Which of 11 crystals of space group Pmn2_1 comes to a formation energy of -0.69 eV/atom, within 0.05 eV/atom? Calculations with PBE+U in VASP, made one candidate at a time, answer this. The volume per atom of each candidate is known from earlier calculations and is listed in the following table.

\begin{tabular}{lr}
\hline
candidate & volume per atom (Å³) \\
\hline
LiVCrO5 & 12.51 \\
Eu2Ni6PtP4 & 14.56 \\
VCo2O3F3 & 11.32 \\
CaTbMn2O6 & 11.24 \\
Fe3GeO5 & 12.25 \\
Na2FeGeO4 & 14.15 \\
KVCrO5 & 15.45 \\
SrPrMn2O6 & 11.93 \\
Na4LiCoO4 & 13.43 \\
NaVCrO5 & 13.31 \\
Na3Li2FeO4 & 12.22 \\
\hline
\end{tabular}

For crystals of space group Pmn2_1, earlier results indicate that the formation energy is mostly higher where the volume per atom is larger. I chose the candidates accordingly.

I began with CaTbMn2O6, which gave -2.79 eV/atom.

This is too low, so I turned to a crystal with a larger volume per atom: Eu2Ni6PtP4, whose volume per atom is 14.56 Å³. It gave -0.72 eV/atom.

That places the crystal within the tolerance, and the search among the candidates ended there.